### GaBN2 (R3m) and pressure: a step-by-step search for a wanted mean nearest-neighbour distance

In this example we want to find the pressure at which the mean nearest-neighbour distance of GaBN2 (R3m) comes to 1.608 Å, within 0.002 Å. We answer this with calculations using LDA in CP2K. Only 0, 5, 10 and 20 GPa are available as settings for the runs, and any answer must be chosen from among them.

At 0 GPa, the starting point of the search, the result is 1.640 Å. Because the current value is too high, we need to push it the other way. Here a basic physical fact helps: pressure usually brings the atoms closer together. Following it, we choose 5 GPa and obtain 1.632 Å. If we draw a straight line through the two most recent results, it meets the target near 20.0 GPa. We therefore run at 20 GPa, the closest available setting, and get 1.609 Å. That result is close enough to the target, 1.608 Å, and the search ends after three runs.